Which of these 15 crystals that contain zinc has a minimum direct gap of 1.114 eV, within 0.100 eV? We find out by calculating one candidate after another with r2SCAN+D3(BJ)-ATM in the unnamed code. The mean atomic mass of every candidate is already known:

| candidate | structure | mean atomic mass (u) |
|---|---|---|
| Zn4SeS3 | P3m1 | 54.6 |
| MgZn2Cd3O6 | P31m | 49.0 |
| MgZnSe2 | Pmc2_1 | 61.9 |
| ZnSe | P4_2/mnm | 72.2 |
| Zn4TeSe3 | P3m1 | 78.3 |
| ZnGaAsS | R3m | 60.5 |
| MgZn3S4 | P3m1 | 43.6 |
| MgZnH4O4 | C2/m | 15.8 |
| CaZnC2O6 | R-3 | 22.5 |
| Mg2Zn2CdS5 | Imm2 | 45.2 |
| Zn2CdTe3 | I-4m2 | 104.3 |
| MgZn3O4 | P3m1 | 35.6 |
| BaZnSO | Cmcm | 62.7 |
| CaMg2ZnCd2S6 | Cm | 47.6 |
| ZnGa2O4 | spinel | 38.4 |

Among crystals that contain zinc, a higher mean atomic mass has mostly gone with a smaller minimum direct gap in earlier results, so the search uses that.

Starting with ZnSe, we get a minimum direct gap of 2.058 eV. Since that is too high, we pick a crystal with a higher mean atomic mass, namely Zn4TeSe3 at 78.3 u. It gives 1.078 eV. This is the crystal that was sought, with a value matching 1.114 eV.